Which of 12 antimony-doped crystals has a change in volume per atom of 4.1 %, within 0.2 %? The change in volume per atom is calculated for one candidate at a time. The calculations use MACE-MPA-0 in MACE.

We start from known values. Earlier calculations give the distance to the site's neighbours of all candidates, listed here.

```
candidate     crystal structure                      defect  mean distance to neighbours (Å)
Si7Ge                    P2_1/m  Sb-doped, cell of 32 atoms                            2.582
ZnCu2SiS4                Pmn2_1  Sb-doped, cell of 32 atoms                            2.535
Nb2VCN2                   P-6m2  Sb-doped, cell of 24 atoms                            2.252
Zn3Be2Te3Se2                R3m  Sb-doped, cell of 30 atoms                            2.599
Ge2SiN4                  P2_1/m  Sb-doped, cell of 28 atoms                            1.974
Li6PtPb2                  P-62m  Sb-doped, cell of 27 atoms                            2.950
Si7Sn                     P-43m  Sb-doped, cell of 32 atoms                            2.580
Si3Ge                      R-3m  Sb-doped, cell of 32 atoms                            2.577
SiSn                       P3m1  Sb-doped, cell of 24 atoms                            2.702
CdSnS3                      R32  Sb-doped, cell of 30 atoms                            2.649
ZnCdSiO4             I2_12_12_1  Sb-doped, cell of 28 atoms                            1.924
Cd3Hg2Te5                   R3m  Sb-doped, cell of 30 atoms                            2.821
```

The choice is guided by earlier results. In antimony-doped crystals, the distance to the site's neighbours and the change in volume per atom mostly move in opposite directions. A larger distance to the site's neighbours points to a smaller change in volume per atom.

The first candidate is Sb-doped ZnCu2SiS4. Its change in volume per atom comes out at 3.4 %. This lies below the target. A smaller distance to the site's neighbours should help. Sb-doped Nb2VCN2 is taken next, with a distance to the site's neighbours of 2.252 Å. The result is 4.0 %. That is close enough to 4.1 %. So this crystal is the answer. It took two runs.